Which of the crystals of space group P-62m has the wanted density

Using the unnamed code with PBE, the density is calculated for one of 10 crystals of space group P-62m after another, until one comes within 0.400 g/cm³ of 10.544 g/cm³.

Each candidate's mean atomic mass is already available, as listed here.

\begin{tabular}{lr}
\hline
candidate & mean atomic mass (u) \\
\hline
Co2W & 101 \\
Al5Cu & 33 \\
Cd3S5 & 62 \\
Be5Ir & 40 \\
Sr3Bi & 118 \\
HfH8 & 21 \\
W3N2 & 116 \\
Ta2SiO3 & 73 \\
Si5O & 26 \\
CoW2 & 142 \\
\hline
\end{tabular}

Earlier results for crystals of space group P-62m show that those with a higher mean atomic mass mostly have a higher density, which helps guide the choice. First up is CoW2, with a result of 16.391 g/cm³. Too high. Moving to a lower mean atomic mass, the next choice is Co2W (101 u), which yields 13.488 g/cm³. The last two results, joined by a straight line, suggest a mean atomic mass of about 59 u. Next is therefore Cd3S5, at 62 u, the nearest remaining candidate, giving 3.766 g/cm³. Since the result is below the target, a crystal with a higher mean atomic mass comes next. Ta2SiO3, at 73 u, gives 10.314 g/cm³. That matches 10.544 g/cm³ within the tolerance, so this crystal is the one sought, found after four runs.